Finding the biaxial strain in the (0001) plane that gives AlCu (WC type) a chosen volume per atom

We want the volume per atom of AlCu (WC type) to equal 12.93 Å³, within 0.02 Å³. The setting we vary is the biaxial strain in the (0001) plane. Each run is a PBEsol+D3(BJ)-ATM calculation in the unnamed plane-wave code. Keep in mind that only a few settings are available. They are 0, +0.8, +1.6 and +2.4 %.

The first run is at +1.6 %. It gives 13.06 Å³. The current value is too high. Here the physics helps, since stretching a crystal usually gives it more volume. The next setting is therefore +0.8 %. It gives 12.92 Å³. This result is within the tolerance. No more runs are needed. Interpolating between our results gives a more precise estimate. The value 12.93 Å³ would be reached at roughly +0.857 %.